At which biaxial strain in the (001) plane does the mean nearest-neighbour distance of VCrS4 (P2/m) come to 2.296 Å, within 0.002 Å? Calculations with PBE+D3(BJ), carried out in VASP, are used to answer this. The settings for which runs can be made are limited to -4.5, -3, -1.5 and 0 %. Values between or beyond these cannot be calculated.

Starting at 0 %, the calculation gives 2.319 Å. It is known that stretching a crystal usually moves its atoms apart. As the value so far is too high, the next setting lies on the side this indicates, and the run at -3 % gives 2.297 Å. The result agrees with the target of 2.296 Å within the tolerance, so the search is complete after two runs.